Which of the crystals of space group Cm that contain phosphorus meets a target band gap

The aim is to find, among 10 crystals of space group Cm that contain phosphorus, one with a band gap of 0.28 eV, within 0.06 eV. Candidates are calculated one by one with LDA in CP2K 2026.2. Before these calculations, all structures had been relaxed with PBE.

Each candidate's mean atomic mass is known in advance and listed below.

```
candidate    mean atomic mass (u)
Cs4Sb3P3                    98.98
Al12SbAs8P3                 47.41
Al6SbAs4P                   51.19
GaIn3P4                     67.26
Cs4Sb3AsP2                 103.38
GaIn4Sb4P                  104.70
Ni2PI                       68.81
AlGa5P2N4                   41.13
B6PN5                       13.82
Al4GaAsP4                   37.65
```

In earlier results for crystals of space group Cm that contain phosphorus, those with a higher mean atomic mass mostly have a smaller band gap. The choice of candidate follows this trend.

1. Candidate one is Al4GaAsP4, at 1.42 eV.
2. A higher mean atomic mass should lower the result, so Cs4Sb3P3 (98.98 u) follows and gives 0.35 eV.
3. Drawing a straight line through the two latest points gives a mean atomic mass near 102.99 u, so Cs4Sb3AsP2 (103.38 u) is next. It gives 0.32 eV.

This crystal fits the target, and no further candidates are needed.